I am looking for the pressure at which the volume per atom of MnCoS (half-Heusler) comes to 12.29 Å³ (within 0.02 Å³), using PBEsol in Quantum ESPRESSO. My runs are restricted to 0, 1.5, 3 and 6 GPa.

I started at 0 GPa, which gives 12.73 Å³.

The value so far was too high. Since pressure lowers the volume per atom, I moved to 1.5 GPa, on the side this points to, and obtained 12.61 Å³.

From a straight line through the two most recent points, the target should be near 5.5 GPa. Running at 6 GPa, the closest available setting, gives 12.30 Å³.

Since this is within the tolerance, no further runs were needed.